The goal here is to find, among 9 crystals that contain sulfur, one with a band gap of 1.462 eV, within 0.090 eV. Candidates were calculated one after another with GLLB-SC in GPAW. The crystal structures were relaxed beforehand with r2SCAN, a different method from the one used for the values here. The candidates are listed below together with their mean atomic mass, which was already available.

```
candidate      structure  mean atomic mass (u)
SnPb2Te2S             Cm                   137
Pb4TeSeS2           Fmm2                   137
Ge2Sb2Te3S2           Cm                    93
Zn3SeS2            I-4m2                    57
ZnS          zinc blende                    49
MgCd2SeS2           Imm2                    65
Zn2BeHg3S6            Cm                    78
TiS2               I-42d                    37
ZnS            NiAs type                    49
```

The choice is guided by earlier results for crystals that contain sulfur. In these, crystals with a higher mean atomic mass mostly have a smaller band gap.

1. The first candidate is ZnS (zinc blende), whose band gap comes out at 3.652 eV.
2. Above the target, so the search turns to a higher mean atomic mass. For SnPb2Te2S, with a mean atomic mass of 137 u, the result is 0.907 eV.
3. Since the value is too low, the next candidate should have a lower mean atomic mass. That is Zn2BeHg3S6, at 78 u, and it yields 1.439 eV.

This crystal meets the target of 1.462 eV and is the one we wanted. The search took three runs.